We search for the biaxial strain in the (010) plane that brings the maximum atomic spin moment of MnFeCo3Pd3 (P2/m) to 3.29 μB ± 0.01 μB, using PBEsol in GPAW 26.7.0. Runs are restricted to 0, +1.5, +3 and +4.5 %, with no intermediate settings possible.

The search begins at 0 %, with a result of 3.25 μB. Too low a value from the first run, made at the outermost setting, leaves one side to search. Running +3 % next yields 3.33 μB.

The last two runs, joined by a straight line, point to about +1.5 %. At +1.5 %, the nearest setting available, the result is 3.28 μB. With the result this close to 3.29 μB, within the tolerance, no further runs are needed. The search took three runs.